The aim is to find the biaxial strain in the (001) plane at which the density of Si3GeC2 (I-4m2) reaches 4.03 g/cm³, within 0.01 g/cm³. This is determined by calculations with LDA in VASP. Only the settings -4.5, -3, -1.5 and 0 % can be used for the runs.

Starting at 0 % gave 3.86 g/cm³. It is known that stretching a crystal usually lowers its density. Because the current value is too low, -3 % was chosen next, and it yielded 4.00 g/cm³. This moved towards the target without reaching it. Continuing in the same direction, -4.5 % gave 4.04 g/cm³. The required value of 4.03 g/cm³ is reproduced within the tolerance. No further settings were tried. If exactly 4.03 g/cm³ is required, interpolation between the runs gives a setting of about -4.13 %.